Among 10 crystals that contain hafnium, we want one whose maximum atomic spin moment is 1.48 μB, within 0.01 μB. The maximum atomic spin moment comes from PBE+D3(BJ) calculations in VASP, one crystal at a time.

Here is the density of states near the Fermi level for each candidate, taken from earlier calculations.

| candidate | DOS within 0.2 eV of the Fermi level (states/eV per atom) |
|---|---|
| HfVSe3S (P3m1) | 0.31 |
| HfTiVTe6 (P3m1) | 0.52 |
| ZrHfVTe6 (Cm) | 0.58 |
| HfVSe4 (P2/m) | 0.46 |
| HfVSe4 (C2/m) | 0.48 |
| HfTaVTe6 (P3m1) | 0.61 |
| HfVPtTe6 (P3m1) | 0.51 |
| HfVTe2Se2 (Pm) | 0.48 |
| HfTaVSe6 (R3) | 0.47 |
| Hf2VTe3Se3 (P3m1) | 0.43 |

Earlier results for crystals that contain hafnium show a pattern. Those with a higher density of states near the Fermi level mostly have a larger maximum atomic spin moment. This guides our choice.

The first candidate is Hf2VTe3Se3. The calculation gives 1.34 μB. This falls short. We try HfVPtTe6, with a higher density of states near the Fermi level of 0.51 states/eV per atom. It gives 1.65 μB. We draw a straight line through the last two results. It points to a density of states near the Fermi level of about 0.47 states/eV per atom. The closest remaining crystal is HfTaVSe6 (0.47 states/eV per atom). Its result is 1.49 μB. This matches the target of 1.48 μB. The search ends here.